The question is at what pressure the mean nearest-neighbour distance of SrBi2O6 (P-31m) reaches 2.151 Å, to within 0.002 Å. It is answered by calculations with PBEsol in the unnamed code. We can run at 0, 3, 6, 9 and 12 GPa and at no other settings.

First run at 0 GPa: 2.167 Å. 6 GPa was chosen next because pressure usually brings the atoms closer together and the last value was too high. It comes out at 2.139 Å. By a linear estimate the target sits at about 3.4 GPa, so the next run is at the nearest available setting, 3 GPa. Result: 2.152 Å. That is near enough to 2.151 Å. Search finished after three runs.